Search over biaxial strain in the (001) plane for CuAg2Sn (Pmn2_1). Goal: volume per atom 17.25 Å³ ± 0.01 Å³. Each run uses PET-MAD-S 1.6 in UPET. The available settings are limited to -3.6, -2.4, -1.2 and 0 %.

Starting at -2.4 %, the calculation gives 17.05 Å³. The last result was too low. Given that stretching a crystal usually gives it more volume, -1.2 % is chosen next. It yields 17.14 Å³. From a straight line through the two latest results, the target is expected near +0.3 %. At 0 %, the nearest setting available, the result is 17.25 Å³. This meets the target. Result: 0 %, 17.25 Å³, after three runs.